Finding the share of Se replaced by Te that gives ZnSe (zinc blende) a chosen bulk modulus

The task here is to find the share of Se replaced by Te at which the bulk modulus of ZnSe (zinc blende) comes to 58.39 GPa, within 0.70 GPa. We answer it by calculation with PET-OMAD-S in UPET. For this question the available settings are 0, 25, 50, 75 and 100 %, and the answer must be drawn from among them.

At 0 %, the starting point, the result is 62.34 GPa.

The first run used a setting at one end of the available range, and its value came out too high. Only the settings on one side of it therefore remain, and the next is 25 %, which gives 58.34 GPa.

With this result inside the tolerance, the search is complete. It took two runs.

For completeness, interpolation between the runs gives about 24.7 % for exactly 58.39 GPa.